The question here is which of the 14 crystals that contain nitrogen comes to a volume per atom of 13.47 Å³, to within 0.30 Å³. Calculations are done one candidate at a time, with PBE+U in VASP 6.6.1.

Each candidate's mean atomic mass, known in advance, is as follows.

```
candidate,mean atomic mass (u)
V2CuN2O10 (P2_1/c),23.6
Ni2N2O7 (C2/m),23.4
NaEu4B3N6 (Im-3m),53.4
Gd2Si3N4O3 (P-42_1m),41.9
Eu2BN2F (Pnma),60.3
Ni3NF12 (Im-3m),26.1
Ba8EuB6N12 (Pm-3m),54.9
SrGdSi4N7 (P6_3mc),35.0
Gd2Ge3N4O3 (P-42_1m),53.0
Eu4MgSi2N6 (Fddd),59.4
ZnGeN2 (R-3m),41.5
Eu2Si5N8 (Pmn2_1),37.1
FeNO4 (Cmcm),22.3
EuYSi4N7 (P6_3mc),34.7
```

For crystals that contain nitrogen, earlier results link a higher mean atomic mass to a larger volume per atom in most cases, so candidates were chosen with this in mind. NaEu4B3N6 is calculated first and gives 15.38 Å³. With the result too high, the next choice is Gd2Si3N4O3, which has a lower mean atomic mass (41.9 u). The calculation gives 12.33 Å³. The value is below the target, so Gd2Ge3N4O3 is chosen for its higher mean atomic mass of 53.0 u. Its result is 13.65 Å³. That matches 13.47 Å³ closely enough, so the search stops after three runs.